Finding a crystal with a given formation energy among crystals that contain calcium

This search goes through 15 crystals that contain calcium to find one with a formation energy of -0.4462 eV/atom, within 0.1000 eV/atom. Candidates are calculated one by one with PBEsol, using VASP 6.6.1.

The following table gives the volume per atom of the candidates, taken from earlier calculations.

| candidate | structure | volume per atom (Å³) |
|---|---|---|
| CaCO3 | Ama2 | 12.2 |
| Ca2ScNbO6 | I4/m | 12.2 |
| Ca4SbAs | I4mm | 28.6 |
| Ca2MnNiO6 | P4/mmm | 10.2 |
| CaHfMoO6 | P312 | 13.2 |
| CaY2Te3Se | Pm | 31.4 |
| Ca3Mg5C16 | Fmmm | 14.3 |
| CaNiAgP2 | I-4m2 | 15.9 |
| Ca2GaSi | Amm2 | 24.3 |
| CaZn2CdO4 | Pm | 13.6 |
| Ca3GeAs | Pm-3m | 32.1 |
| SrCaHfTiO6 | F-43m | 12.5 |
| CaMg7Ge4 | P-43m | 22.5 |
| CaSn3 | Cu3Au type | 25.8 |
| Ca3Nb2O8 | C2/m | 14.4 |

For crystals that contain calcium, earlier results give a useful rule: when the volume per atom is larger, the formation energy is mostly higher too. The choice below follows this rule.

Candidate 1 is CaY2Te3Se, with a calculated formation energy of -1.5809 eV/atom. Too low. Following the rule of thumb, we pick Ca3GeAs, with a larger volume per atom of 32.1 Å³. The result is -0.5040 eV/atom. No further crystals need to be checked, because this result is within the tolerance. This crystal is the one that was looked for.